# Pressure of Ta (Pm-3m) and the volume per atom required for a given value

Which volume per atom gives Ta (Pm-3m) a pressure of -4.6 GPa, to a tolerance of 1.0 GPa? Runs with revPBE in VASP 6.6.1 settle the question. Calculations are available at the following settings only: 19.241, 20.914, 21.75, 22.587 and 23.423 Å³.

A first run at 20.914 Å³ gives 0.0 GPa. The search has so far produced a value that is too high. Because a smaller volume means a higher pressure, it proceeds to 21.75 Å³, where the result is -5.0 GPa. This falls within the tolerance of the target, so the search ends. An interpolation between the runs places the exact value of -4.6 GPa at about 21.683 Å³.